## Finding the pressure that gives CaZn2O3 (P3m1) a target minimum direct gap

The goal is the pressure that brings the minimum direct gap of CaZn2O3 (P3m1) to 2.429 eV, within 0.010 eV. We calculate with G0W0@PBE in ABINIT. The crystal structures come from an earlier relaxation with PBEsol. For this question, the data set offers runs at 0, 3, 6 and 12 GPa and nowhere else.

At 0 GPa, the first calculation yields 2.354 eV.

A value that is too low at the outermost setting leaves only one direction open. The search therefore tries 3 GPa next and obtains 2.426 eV. The result is close enough to the target, and no further run is needed.